The aim is to find the pressure at which PdO (P4_2/mmc) has a longitudinal speed of sound of 5.45 km/s, within 0.02 km/s. Each run is a PBEsol calculation in VASP 6.6.1. Runs are possible at 0, 5, 10 and 15 GPa only.

Starting at 0 GPa gives 5.29 km/s. Because the first run sat at the edge of the range and its value was too low, the search can only move in one direction. 10 GPa is next and yields 5.57 km/s. The last two results, joined by a straight line, reach the target at about 5.7 GPa. At 5 GPa, the nearest available setting, the result is 5.44 km/s. This matches the target within tolerance. Three runs in total.